Which of 9 films that contain silicon has an electron affinity of 2.9 eV, within 0.1 eV? We calculate the electron affinity with r2SCAN in VASP 6.6.1, one candidate at a time.

Earlier calculations give the band gap of each candidate:

```
candidate,crystal structure,film,band gap (eV)
WSiC2(11-20),R3m,6.2 Å,0.2
BSi2As(110),I-42d,3.6 Å,0.4
Rb2SiF6(110),Fm-3m,9.2 Å,7.6
Si2GeSnC2(11-20),P3m1,3.5 Å,1.1
SiSn(001),Pmma,"18.3 Å, H-capped",0.3
La3SiI5(001),P-1,9.1 Å,0.7
Si2Ge2H(0001),–,"13 Å, H-capped, H at the surface",0.9
SiGe2(101),I4_1/amd,"7.7 Å, H-capped",1.5
SiGeSn2(11-20),P3m1,"4.2 Å, H-capped",2.5
```

For films that contain silicon, earlier results link a larger band gap to a smaller electron affinity in most cases. We let this steer the search. We start with SiGe2(101), whose electron affinity comes out at 3.2 eV. We need a lower value, so we choose SiGeSn2(11-20), with a larger band gap of 2.5 eV. Its result is 2.9 eV. So this is the crystal we want. The search takes two runs in total.